We now ask at which pressure the density of B2PN (P-3m1) reaches 2.62 g/cm³, to within 0.01 g/cm³, and we answer this with calculations using r2SCAN+rVV10 in the unnamed code. In answering this, we are restricted to the settings at which a run can be made, namely 0, 1, 2 and 3 GPa.

The search opens with a run at 0 GPa, which gives 2.58 g/cm³.

To correct a value that is too low, we use the fact that pressure raises the density. It points to 1 GPa as the next setting, for which we find 2.64 g/cm³. The search ends without a setting that hits the target. The results for the neighbouring settings 0 GPa and 1 GPa bracket 2.62 g/cm³, but neither lies within the tolerance. Interpolating linearly between them, the target would be reached at about 0.7 GPa, while the closest actual result is that of 1 GPa, 2.64 g/cm³.